Which of 12 crystals that contain oxygen has a longitudinal speed of sound of 7.1 km/s, within 0.1 km/s? Candidates are run in turn with LDA in CP2K. Table of volumes per atom for all candidates, taken from earlier calculations:

| candidate | volume per atom (Å³) |
|---|---|
| Al3BiO6 (R3) | 9.8 |
| YAlO3 (Imma) | 9.7 |
| ZnO (wurtzite) | 11.5 |
| CdO (wurtzite) | 15.8 |
| SnO2 (Pa-3) | 10.8 |
| ScAlSb2O6 (R3m) | 12.4 |
| Ca3MgO4 (P4/mmm) | 12.4 |
| ZnIn4CdO8 (F-43m) | 13.1 |
| ZnO (zinc blende) | 11.5 |
| MgGeO3 (R-3) | 9.5 |
| Cu2O (Pn-3m) | 12.4 |
| SnO (rock salt) | 15.7 |

For crystals that contain oxygen, earlier results link a larger volume per atom to a mostly lower longitudinal speed of sound. The next candidate is chosen on that basis.

The search begins with CdO, for which the result is 4.4 km/s.

Since the result is below target, ZnO (zinc blende) is chosen for its smaller volume per atom of 11.5 Å³. It gives 6.0 km/s.

Too low. Moving to a smaller volume per atom, Al3BiO6 (9.8 Å³) is calculated and yields 7.1 km/s.

This is the crystal that was looked for, and the search ends.